The question considered here is at which pressure the mean nearest-neighbour distance of Sn (diamond) reaches 2.8309 Å, to within 0.0020 Å. It is answered by calculations with r2SCAN+rVV10 in VASP 6.6.1. Calculations can be performed only at the following settings: 0, 0.5, 1, 1.5 and 2 GPa.

The initial run is made at 0.5 GPa. It gives 2.8201 Å.

At this stage the result is too low. It is known that pressure usually brings the atoms closer together, and the search therefore moves to 0 GPa, where the value is 2.8301 Å.

It agrees with the target of 2.8309 Å within the tolerance, which concludes the search.